Among 12 films with (11-20) faces, we look for one with an electron affinity of 1.348 eV, within 0.100 eV. The electron affinity is calculated for one candidate at a time with PBE in VASP. These calculations start from structures that had already been relaxed, using PBEsol rather than the method applied here.

The table below gives the band gap for each candidate, taken from earlier calculations.

| candidate | crystal structure | film | band gap (eV) |
|---|---|---|---|
| Al5Ga3In2N10(11-20) | – | 8 Å, In at the surface | 1.373 |
| ZnSiN2(11-20) | R3m | 7.7 Å | 1.207 |
| Al2PN(11-20) | R3m | 5.2 Å | 0.840 |
| GeSnTeSe(11-20) | R3m | 8.4 Å | 0.593 |
| MgO2(11-20) | R-3m | 6.3 Å | 2.405 |
| GaInS3(11-20) | R3c | 12.7 Å | 1.466 |
| AlInTeC(11-20) | R3m | 7.7 Å | 0.970 |
| Zn2Cd2Te3Se(11-20) | – | 9 Å, Se at the surface | 1.490 |
| LaOF(11-20) | R-3m | 4.0 Å | 3.665 |
| LiScTe2(11-20) | R3m | 6.9 Å | 1.075 |
| Ca2NCl(11-20) | R-3m | 10.9 Å | 1.292 |
| Mg3P2(11-20) | P-3m1 | 6.2 Å | 0.689 |

Among films with (11-20) faces, a larger band gap has mostly gone together with a smaller electron affinity in earlier results, and the search makes use of this.

First in line is Mg3P2(11-20), with a result of 3.941 eV.

The result is above the target. Turning to a crystal with a larger band gap, we pick MgO2(11-20) (2.405 eV) and get 2.334 eV.

Joining the last two results with a straight line points to a band gap near 3.458 eV. The closest remaining candidate is LaOF(11-20), at 3.665 eV, which yields 1.295 eV.

This is close enough to the target of 1.348 eV, so this crystal is the one the search was looking for, found after three runs.